We ask at which biaxial strain in the (001) plane the volume per atom of CsO (Immm) reaches 25.81 Å³, within 0.07 Å³, and answer with PBEsol calculations in VASP 6.6.1. Runs are available at -1.2, 0, +1.2 and +2.4 % and at no other setting.

We start at 0 % and obtain 25.39 Å³.

It is known that stretching a crystal usually gives it more volume. As the present result is too low, the search continues with +2.4 % and finds 26.31 Å³.

The last two runs define a straight line that hits the target at about +1.1 %. We calculate at the nearest available setting, +1.2 %, which gives 25.84 Å³.

The run at +1.2 % gives 25.84 Å³, which meets the target of 25.81 Å³. The search takes three runs.